The question here concerns CaBiS2F (single layer): what share of Ca replaced by Ba brings its film height to 10.67 Å, give or take 0.01 Å? Calculations with PET-OMat-S+D3(BJ), carried out in UPET, provide the answer. The settings available for the runs are limited to 0, 25, 50, 75 and 100 %.

A first calculation at 75 % returns 10.94 Å.
This is too high, and a single run does not tell us which way to move, so a second run is made at 50 %. It gives 10.83 Å.
If the last two results are joined by a straight line, the target falls at about 14 %. The closest setting on offer is 25 %, which gives 10.71 Å.
The previous step moved toward the target without reaching it. We therefore continue to 0 %, where the result is 10.68 Å.
Since this is within the tolerance, no further runs are needed, and the search ends after four runs.